The question is at which strain along [0001] under uniaxial stress the uniaxial stress of Ni3Sn2S2 (R-3m) reaches 2.11 GPa, within 0.30 GPa. Calculations with MACE-MPA-0 in MACE answer it. Each run must use one of the settings -2.4, -1.2, +1.2 and +2.4 %.

A first calculation at −1.2 % yields −1.34 GPa. The result up to now is too low. The relevant fact is that more stretching needs more tensile stress. This points toward +1.2 %. At +1.2 % the value is 1.21 GPa. A straight line through the two latest points reaches the target at roughly +2.0 %. The setting +2.4 % comes closest. The run there gives 2.27 GPa. This meets the target. The answer is +2.4 %, with a value of 2.27 GPa. The search took three runs.

All runs described above appear in the following table. They are given in the order of execution.

```
strain (%)  uniaxial stress (GPa)
−1.2                        −1.34
1.2                          1.21
2.4                          2.27
```